There are 15 films that contain oxygen to choose from. The aim is a work function of 3.99 eV, within 0.10 eV. Candidates are calculated one after the other with PBEsol in Quantum ESPRESSO 7.5.

For each candidate, earlier calculations provide the mean nearest-neighbour distance. The table collects these values.

<table>
<tr><th>candidate</th><th>crystal structure</th><th>film</th><th>mean nearest-neighbour distance (Å)</th></tr>
<tr><td>TaNb3O8(100)</td><td>Cmmm</td><td>6.9 Å</td><td>1.9537</td></tr>
<tr><td>Sr2CrO4(001)</td><td>I4/mmm</td><td>18.8 Å</td><td>2.0828</td></tr>
<tr><td>TiNbO4(100)</td><td>Imm2</td><td>5.9 Å</td><td>1.8475</td></tr>
<tr><td>Cr2SeO3(100)</td><td>–</td><td>9 Å, Se at the surface</td><td>1.9200</td></tr>
<tr><td>BaHfO2(11-20)</td><td>R3m</td><td>7.3 Å</td><td>2.1097</td></tr>
<tr><td>Sr2CuO3(001)</td><td>Immm</td><td>12.5 Å</td><td>2.1215</td></tr>
<tr><td>MgFe2O3(001)</td><td>I4/mmm</td><td>19.3 Å</td><td>2.0819</td></tr>
<tr><td>SrFe2O3(100)</td><td>Cmmm</td><td>7.7 Å</td><td>1.9877</td></tr>
<tr><td>TiO(010)</td><td>C2/m</td><td>4.1 Å</td><td>2.0182</td></tr>
<tr><td>CoO(001)</td><td>rock salt</td><td>4.2 Å</td><td>1.9937</td></tr>
<tr><td>NbVCO(11-20)</td><td>R3m</td><td>7.6 Å</td><td>1.9964</td></tr>
<tr><td>NbO(110)</td><td>Pm-3m</td><td>9.9 Å</td><td>2.0124</td></tr>
<tr><td>Zr6CN2O(0001)</td><td>–</td><td>10 Å, O at the surface</td><td>2.1899</td></tr>
<tr><td>TiCrO4(100)</td><td>Cmmm</td><td>6.4 Å</td><td>1.8108</td></tr>
<tr><td>Ti2O(10-10)</td><td>CdI2 type</td><td>10.2 Å</td><td>2.0527</td></tr>
</table>

Within films that contain oxygen, crystals with a larger mean nearest-neighbour distance mostly show a smaller work function. This comes from earlier results. It guides which candidate we try.

The first candidate is Cr2SeO3(100). Its work function comes out at 5.36 eV.

The result is too high. The search moves to a larger mean nearest-neighbour distance. The next candidate is Ti2O(10-10), at 2.0527 Å. It yields 3.67 eV.

Drawing a straight line through the two latest results gives a mean nearest-neighbour distance of about 2.0276 Å. The nearest candidate left is TiO(010), with a mean nearest-neighbour distance of 2.0182 Å. Its result is 2.75 eV.

TiO(010) did not bring the value closer to the target. The rule of thumb fails in this case. So the mean nearest-neighbour distance does not settle everything. We go on with the search. Since the result is too low, the next candidate has a smaller mean nearest-neighbour distance. It is TaNb3O8(100), whose mean nearest-neighbour distance is 1.9537 Å. The calculation gives 4.01 eV.

This value is close enough to 3.99 eV. The search is complete after four runs.